At what biaxial strain in the (001) plane does the density of CaBAs (C2/m) come to 3.327 g/cm³, within 0.005 g/cm³? The runs below, done with r2SCAN in VASP 6.6.1, answer this. I should say that runs are possible at -3.6, -2.4, -1.2 and 0 % and at nothing in between.

The first run, at −1.2 %, gave 3.283 g/cm³. The value so far is too low. Since stretching a crystal usually lowers its density, the next setting belongs on the side that corrects this, so I tried −2.4 %, which gives 3.286 g/cm³. The result moved towards the target but didn't reach it, so I went on to −3.6 %, which gave 3.330 g/cm³. This result is close enough to 3.327 g/cm³, so no further runs are needed. The search took three runs in total. Interpolating between the runs, exactly 3.327 g/cm³ would be reached at about −3.52 %.